This section determines the biaxial strain in the (010) plane that gives FeCoNiPt (Pmmm) a Fermi velocity of 3.617 ×10⁵ m/s, within 0.010 ×10⁵ m/s, from PBEsol calculations in VASP 6.6.1. The available settings are limited to -2.4, -1.2, 0, +1.2 and +2.4 %.

A first run at 0 % gives a value of 3.662 ×10⁵ m/s. This is too high, and a single run does not show which way to go, so we add a run at -1.2 %. It gives 3.741 ×10⁵ m/s. A straight line through the last two runs reaches the target at about +0.7 %. The nearest available setting is +1.2 %, which gives 3.613 ×10⁵ m/s. This value is within the tolerance, which ends the search.